For ZnAl2O4 (spinel) I wanted the biaxial strain in the (001) plane at which the minimum direct gap reaches 3.837 eV, within 0.007 eV. I searched for it with PBE calculations in GPAW. The available settings are -2.4, -1.6, -0.8 and 0 %. No runs are possible between or beyond these values.

I started at -1.6 %, which gave 3.938 eV. The value is too high, and one run alone does not show the direction. A second run at 0 % gave 3.838 eV. Since this lies within the tolerance, no further runs were needed. The search took two runs in total.